## Screening crystals of space group P2_1/c for a given Young's modulus

I went looking among 11 crystals of space group P2_1/c for one with a Young's modulus of 219 GPa (tolerance 6 GPa), running MACE with MACE-MPA-0 on one candidate after another. Here is the volume per atom for each candidate, taken from earlier calculations:

| candidate | volume per atom (Å³) |
|---|---|
| HfNbO4 | 12.54 |
| TiTaO4 | 10.50 |
| LaAgTeS | 25.73 |
| BaSc2ZrO6 | 15.80 |
| Pt2SiGe | 16.04 |
| FeTeS | 16.50 |
| BaZrAl2O6 | 14.26 |
| CaLa2NbO6 | 14.44 |
| HfTaO4 | 12.34 |
| HfVO4 | 11.55 |
| SiGeO4 | 8.87 |

Earlier results for crystals of space group P2_1/c show that those with a larger volume per atom mostly have a lower Young's modulus, so I used that to guide my choice. First up was FeTeS, at 143 GPa. Too low. Next I took HfNbO4, whose volume per atom is smaller (12.54 Å³), and got 195 GPa. Following a straight line through the last two results, the target lies at a volume per atom of about 10.71 Å³. The nearest crystal left is TiTaO4 (10.50 Å³), and its result was 222 GPa. So this is the crystal I was looking for, and I stopped after three runs.